Which of 15 films that contain tellurium has an ionisation energy of 4.790 eV within 0.060 eV? Candidates calculated in turn with r2SCAN using VASP 6.6.1. Input structures: relaxed with PBE.

Earlier calculations give the following band gap for the candidates.

| candidate | crystal structure | film | band gap (eV) |
|---|---|---|---|
| Pb3TeSe2(010) | C2/m | 13.4 Å | 0.982 |
| PbTe(001) | rock salt | 16.4 Å | 1.170 |
| Y2Te2O(11-20) | P-6m2 | 4.0 Å | 1.030 |
| MgTe(10-10) | wurtzite | 12.0 Å | 3.003 |
| GeTe(11-20) | R3m | 6.3 Å | 0.773 |
| Cd2TeS(11-20) | – | 8 Å, Te at the surface | 2.239 |
| Pd2TeSe3(100) | P2_1 | 12.1 Å | 0.614 |
| Sb4Te5Se(010) | C2/m | 4.2 Å | 1.627 |
| Mg2Zn8Te5S5(11-20) | – | 8 Å, Te at the surface | 2.772 |
| In2TeC(11-20) | R3m | 8.0 Å | 0.795 |
| CdTe(110) | – | 12 Å, Te at the surface | 1.645 |
| Cs2TeCl6(111) | Fm-3m | 12.5 Å | 3.059 |
| Rb2TeCl6(111) | Fm-3m | 12.2 Å | 2.952 |
| Cd3Hg2Te4Se(100) | I-4m2 | 9.3 Å | 1.179 |
| Ge2SnTeSe2(11-20) | P3m1 | 8.3 Å | 0.957 |

Among films that contain tellurium, those with a larger band gap have mostly had a higher ionisation energy in earlier results, so the search uses band gap as a guide.

First candidate: Y2Te2O(11-20). Ionisation energy: 4.381 eV.

To bring the result up, CdTe(110) is calculated next, with a larger band gap of 1.645 eV. It gives 5.551 eV.

Linear estimate: band gap about 1.245 eV. Closest remaining candidate Cd3Hg2Te4Se(100) (1.179 eV): 5.409 eV.

Above target. The next candidate, PbTe(001), has a smaller band gap of 1.170 eV and returns 4.790 eV.

This is the crystal sought. Search closed.